## Density of CoO (R-3m) as a function of biaxial strain in the (11-20) plane

Calculations with PBEsol in VASP 6.6.1 were used to find the biaxial strain in the (11-20) plane that brings the density of CoO (R-3m) to 7.191 g/cm³ within 0.010 g/cm³. The computed settings are restricted to -2, -1, 0, +1 and +2 %.

Starting at 0 %, the calculation gives 7.133 g/cm³.

Because stretching a crystal usually lowers its density and the present value is too low, setting -1 % was taken next. It gave 7.191 g/cm³.

The deviation from the target of 7.191 g/cm³ is within the tolerance, and the search ends after two runs.